The question is at which strain along [100] under uniaxial stress the maximum zone-centre phonon frequency without LO shift of Ba2LaNbO6 (C2/m) comes to 774.6 cm⁻¹ to within 0.4 cm⁻¹. It is answered by calculations with HSE06 in the unnamed plane-wave code. The available settings are limited to -2, -1, 0, +1 and +2 %, and each run uses one of these.

Run 1, at 0 %, gives 778.2 cm⁻¹. The result lies above the target. A single run cannot indicate the direction of change, so a second is made at +1 %, returning 776.2 cm⁻¹.

The last two runs, joined by a straight line, place the target at about +1.8 %. At +2 %, the nearest setting available, the result is 774.5 cm⁻¹. This is within the tolerance, and the search ends.